The question addressed was which of 13 crystals of two elements would have a bulk modulus of 170 GPa with a tolerance of 9 GPa. Calculations with LDA in the unnamed code were performed on one candidate at a time. Values of the volume per atom for each candidate were available from earlier calculations and are listed in the following table.

```
candidate            volume per atom (Å³)
SiSe2 (Ibam)                        25.92
TiSi2 (Cmcm)                        13.60
NbP (I4_1md)                        15.32
GaSb (Immm)                         22.12
HfOs (CsCl type)                    16.39
Ti3Al (P6_3/mmc)                    15.59
NiGe (Pnma)                         12.73
AlN (P6_3/mmc)                       9.53
Mo2C (P-3m1)                        12.07
TiO2 (I4_1/amd)                     11.03
Al2Cu (P4/mmm)                      15.39
TeO2 (P2_12_12_1)                   13.97
Li2S (antifluorite)                 14.38
```

Earlier work on crystals of two elements had shown a general tendency for a larger volume per atom to accompany a lower bulk modulus, and the search followed this tendency.

1. The first candidate was Li2S, whose bulk modulus came out as 46 GPa.
2. Being too low, the result led to the choice of AlN, a crystal with a smaller volume per atom of 9.53 Å³, which yielded 223 GPa.
3. A linear estimate based on the last two results gave a volume per atom of about 10.98 Å³. The candidate TiO2, with 11.03 Å³, was closest and resulted in 191 GPa.
4. By a linear estimate from the two latest results, the target corresponds to a volume per atom of about 12.01 Å³. The closest remaining candidate, Mo2C at 12.07 Å³, yielded 302 GPa.
5. The result for Mo2C moved away from the target, contrary to the rule of thumb, which showed that the volume per atom was not the only factor. As the value exceeded the target, the next candidate was TeO2, whose volume per atom was larger at 13.97 Å³. The result was 30 GPa.
6. A straight line through the last two results put the target at a volume per atom of about 12.99 Å³. Of the candidates left, NiGe came nearest, at 12.73 Å³, and it gave 165 GPa.

The crystal was therefore the one sought, and the search concluded.